A target formation energy among crystals that contain aluminium

Using r2SCAN in VASP 6.6.1, I calculate the formation energy of one candidate at a time until one of 8 crystals that contain aluminium reaches -0.544 eV/atom, within 0.030 eV/atom.

I start from the mean nearest-neighbour distance of each candidate, known from earlier calculations:

| candidate | structure | mean nearest-neighbour distance (Å) |
|---|---|---|
| Al4In2P5N | Cm | 2.25 |
| LuYScAlO6 | R3 | 2.02 |
| Al3Ga3Sb4As2 | Pm | 2.56 |
| AlGaB4N6 | Pm | 1.59 |
| AlAgPbTe4 | I-4 | 2.70 |
| Al2AsP | Pmc2_1 | 2.39 |
| Al5Ga3As8 | Cm | 2.46 |
| AlHgSbSe | R3m | 2.55 |

Earlier results on crystals that contain aluminium link a larger mean nearest-neighbour distance to a higher formation energy in most cases, and I rely on that when picking candidates.

For Al2AsP, the first crystal I calculate, the result is -0.680 eV/atom. To bring the value up, I go to a crystal with a larger mean nearest-neighbour distance: Al5Ga3As8 (2.46 Å). It gives -0.564 eV/atom. This crystal meets the requirement, so no further candidates need to be checked.